## LaRhGe3 (I4mm): finding the biaxial strain in the (001) plane that gives the wanted volume per atom

Aim: find the biaxial strain in the (001) plane at which LaRhGe3 (I4mm) has a volume per atom of 20.67 Å³, within 0.03 Å³. The runs use PBE in GPAW. The set-up allows -1, 0, +1 and +2 % only, so any answer has to come from one of these.

At 0 % the calculation returns 20.24 Å³.

Current result too low. Physically, stretching a crystal usually gives it more volume. That points towards +1 %, which returns 20.46 Å³.

A straight line through the last two runs reaches the target at about +2.0 %. The nearest setting available is +2 %, which gives 20.68 Å³.

Inside the tolerance, so no further runs are needed. Three runs in all.